The question considered here is which pressure gives C (diamond) a density of 3.54 g/cm³, to within 0.01 g/cm³. It is answered with LCBOP calculations carried out in LAMMPS 22 Jul 2025. The set of settings at which calculations were possible is limited to 0, 3, 6, 9 and 12 GPa.

Calculated at 9 GPa, the value is 3.59 g/cm³.
At this stage the result is too high. It is known that pressure raises the density, and the search therefore moves to 6 GPa. This setting gives 3.57 g/cm³.
Although the previous step brought the value closer to the target, it did not go far enough. The next run is made further on, at 3 GPa, and yields 3.54 g/cm³.
Since this agrees with the target of 3.54 g/cm³ to within the tolerance, the search concludes after three runs.